Matching a required maximum zone-centre phonon frequency without LO shift within crystals that contain magnesium

Out of 8 crystals that contain magnesium, I want one whose maximum zone-centre phonon frequency without LO shift comes to 760.78 cm⁻¹ within 10.00 cm⁻¹. The calculations use MACE-MPA-0 in MACE, and I do them for one candidate at a time.

For each candidate, the bulk modulus is known from earlier calculations:

| candidate | bulk modulus (GPa) |
|---|---|
| Mg2ZnCdTe4 (Pm) | 36.42 |
| CaMgHf2P4 (P4/mmm) | 95.32 |
| MgBe3O4 (I-42m) | 172.69 |
| MgZnIn4O8 (F-43m) | 129.77 |
| Mg4TeSe3 (R3m) | 46.39 |
| Mg2AgPt (P4/mmm) | 78.25 |
| Mg3Zn2CdSe6 (P31m) | 47.28 |
| MgTiS3 (P1) | 36.83 |

My choice follows a trend from earlier results for crystals that contain magnesium: a higher bulk modulus mostly means a higher maximum zone-centre phonon frequency without LO shift.

Starting with Mg2AgPt, I obtain a maximum zone-centre phonon frequency without LO shift of 255.76 cm⁻¹. That is too low, so the next candidate should have a higher bulk modulus. I chose MgBe3O4, whose bulk modulus is 172.69 GPa. It gives 762.50 cm⁻¹. That is within tolerance of the target, so this is the crystal the search was for.